### Selecting a crystal from crystals of space group I-42m by its effective hole mass

The aim of this numerical experiment is to find, among 10 crystals of space group I-42m, one whose effective hole mass is 1.46 mₑ within 0.07 mₑ. The effective hole mass is calculated with PBE in CP2K 2026.2, one candidate at a time.

Earlier calculations provide the minimum direct gap for every candidate, and these values are collected in the table below.

```
candidate  minimum direct gap (eV)
SrSn2PbO6                    1.579
MgZn3Se4                     1.377
ZrHf2TiS8                    0.743
Ga4As3P                      0.405
Hf3TiO8                      3.489
KLaZr2O6                     3.512
Zr2TiSnO8                    1.946
Hf3SnS8                      1.319
GaCd2CuS4                    0.436
CrBi2O6                      2.450
```

For crystals of space group I-42m, earlier results indicate that a larger minimum direct gap mostly comes with a larger effective hole mass, so the next candidate is picked accordingly.

We begin with Ga4As3P, and the calculation gives 0.07 mₑ. Since the result lies below the target, we turn to a crystal with a larger minimum direct gap, namely CrBi2O6 at 2.450 eV. It gives 2.76 mₑ. By a straight line through the last two results, the target lies near a minimum direct gap of 1.462 eV. MgZn3Se4 comes closest among the rest (1.377 eV) and gives 0.27 mₑ. From the last two results on a straight line, the target lies at about 1.890 eV in minimum direct gap. The run on Zr2TiSnO8 (1.946 eV) gives 2.01 mₑ. The straight line through the last two results hits the target near 1.766 eV in minimum direct gap. Of the crystals left, SrSn2PbO6 is nearest, with 1.579 eV. It comes out at 1.41 mₑ. That agrees with the target of 1.46 mₑ closely enough, so this is the crystal in question, and the search stops.